We want to find the share of Se replaced by Te at which InAgSe2 (R-3m) has a density of 7.44 g/cm³, give or take 0.01 g/cm³. To get there, we run LDA in CP2K. Keep in mind that the choices are 0, 16.7, 50, 83.3 and 100 %. We can't do a run at any other setting.

We start at 83.3 % and get 7.67 g/cm³. The value is above the target, but one run doesn't tell us which way to move. At 50 % we get 7.58 g/cm³. That moved us toward the target but not all the way, so we push on to 16.7 %. It gives 7.50 g/cm³. The last step helped but fell short. Going on to 0 %, we get 7.45 g/cm³. That lands inside the tolerance around the target of 7.44 g/cm³, so we stop.